A search among films that contain silicon for a given density of states near the Fermi level

Among 15 films that contain silicon, one with a density of states near the Fermi level of 0.451 states/eV per atom (tolerance 0.020 states/eV per atom) is sought. Candidates are calculated one after the other with r2SCAN in the unnamed code.

The following table lists the mean nearest-neighbour distance of each candidate, taken from earlier calculations.

<table>
<tr><th>candidate</th><th>crystal structure</th><th>film</th><th>mean nearest-neighbour distance (Å)</th></tr>
<tr><td>SnGeSiC(11-20)</td><td>R3m</td><td>5.7 Å</td><td>2.046</td></tr>
<tr><td>CoNi2PtSi4(010)</td><td>–</td><td>12 Å, Pt at the surface</td><td>2.283</td></tr>
<tr><td>Ti3V2Si10(001)</td><td>–</td><td>11 Å, V at the surface</td><td>2.464</td></tr>
<tr><td>Zr2WSi2(100)</td><td>P4/mbm</td><td>6.7 Å</td><td>2.587</td></tr>
<tr><td>TiPdSi2(010)</td><td>Pmc2_1</td><td>14.3 Å</td><td>2.430</td></tr>
<tr><td>Ni4PdSi5(001)</td><td>–</td><td>14 Å, Pd at the surface</td><td>2.276</td></tr>
<tr><td>TaSi2(11-20)</td><td>P6_222</td><td>4.0 Å</td><td>2.518</td></tr>
<tr><td>Ni4PdSi2Ge(100)</td><td>–</td><td>9 Å, Pd at the surface</td><td>2.301</td></tr>
<tr><td>CoNiSi2(001)</td><td>P2_1</td><td>17.9 Å</td><td>2.298</td></tr>
<tr><td>ZrTiSi2(010)</td><td>Pmn2_1</td><td>13.5 Å</td><td>2.512</td></tr>
<tr><td>Co3Ni5Pt2Si20(11-20)</td><td>–</td><td>9 Å, Pt at the surface</td><td>2.308</td></tr>
<tr><td>Th3Si2(101)</td><td>P4/mbm</td><td>7.3 Å</td><td>2.800</td></tr>
<tr><td>NiSi(110)</td><td>P2_13</td><td>9.5 Å</td><td>2.292</td></tr>
<tr><td>BaSi2(10-11)</td><td>P6/mmm</td><td>8.7 Å</td><td>2.723</td></tr>
<tr><td>YNbBe2Si2(11-20)</td><td>P-3m1</td><td>7.5 Å</td><td>2.366</td></tr>
</table>

Earlier results for films that contain silicon show that those with a larger mean nearest-neighbour distance mostly have a higher density of states near the Fermi level. This guides the choice of the next candidate.

Starting with CoNi2PtSi4(010), we obtain a density of states near the Fermi level of 0.415 states/eV per atom. The result lies below the target. We therefore move to a larger mean nearest-neighbour distance and calculate Ni4PdSi2Ge(100) (2.301 Å), which yields 0.486 states/eV per atom. To bring the value down, we go to a smaller mean nearest-neighbour distance. The candidate NiSi(110), at 2.292 Å, gives 0.371 states/eV per atom. To bring the value up, we go to a larger mean nearest-neighbour distance. The candidate CoNiSi2(001), at 2.298 Å, gives 0.440 states/eV per atom. The search is complete after four runs, with this crystal as the result.